The aim is to find the strain along [1-100] under uniaxial stress at which the volume per atom of AlGa3In2N6 (P31m) reaches 12.657 Å³, to within 0.020 Å³. The volume per atom is calculated with r2SCAN in the unnamed plane-wave code. Calculations are available only at the following settings: -3, -1.5, 0, +1.5 and +3 %.

The first run, at 0 %, gives 12.494 Å³.

It is known that stretching a crystal usually gives it more volume. With the current value too low, the next run therefore uses +3 % and returns 12.660 Å³.

That is close enough to 12.657 Å³, and no further runs are made. In total two runs were needed.